# AlN (wurtzite): finding the share of Al replaced by Sc that gives a chosen lattice parameter a

Which share of Al replaced by Sc gives AlN (wurtzite) a lattice parameter a of 3.65 Å, within 0.03 Å? To find out, we ran PBE calculations in VASP 6.6.1 at several settings. The calculations are restricted to the following settings: 0, 16.7, 50, 83.3 and 100 %.

Starting at 0 %, we obtain 3.13 Å. Since the value from the first run is too low and that run already used the end of the range, every remaining candidate lies on one side. The next candidate, 16.7 %, gives 3.21 Å. That moved in the right direction, though not far enough. Continuing to 50 % gives 3.38 Å. The change was in the right direction but too small, so we go on to 83.3 % and obtain 3.65 Å. This lies within the tolerance, which completes the search.